Among 13 crystals that contain cadmium, the aim was to find one with a longitudinal speed of sound of 5.22 km/s within 0.09 km/s. The longitudinal speed of sound was calculated for one candidate at a time with MACE-MPA-0 in MACE 0.3.16. Values of the mean nearest-neighbour distance from earlier calculations are given for all candidates in the table that follows.

| candidate | mean nearest-neighbour distance (Å) |
|---|---|
| Ca2ZnCdO4 (Cm) | 2.13 |
| ZnCdFeNi (Pmm2) | 2.61 |
| Mg2Zn3CdO6 (C2) | 2.01 |
| MgCdSn2O6 (Cm) | 2.05 |
| HfTiCd2O6 (R3) | 2.04 |
| Cd2Pt (antifluorite) | 2.79 |
| Cd4SO3 (Pm-3m) | 2.48 |
| Cd4SiGeSn2O12 (R-3) | 1.97 |
| Be2Cd4Se3S3 (P3m1) | 2.40 |
| MgCd3Cu8 (P-4m2) | 2.63 |
| CdGeO3 (R-3c) | 2.00 |
| Sc2CdO4 (spinel) | 2.15 |
| VCdN2 (R-3m) | 2.15 |

Among crystals that contain cadmium, earlier results showed that the longitudinal speed of sound was mostly lower where the mean nearest-neighbour distance was larger, and candidates were chosen accordingly. The first candidate was MgCd3Cu8, for which the longitudinal speed of sound came out as 4.09 km/s. The next candidate, Be2Cd4Se3S3, was chosen for its smaller mean nearest-neighbour distance of 2.40 Å, because the previous value was too low. It gave 4.10 km/s. The value was below the target. A crystal with a smaller mean nearest-neighbour distance, Ca2ZnCdO4 at 2.13 Å, was calculated next and yielded 5.27 km/s. This crystal was therefore the one sought, and the search ended.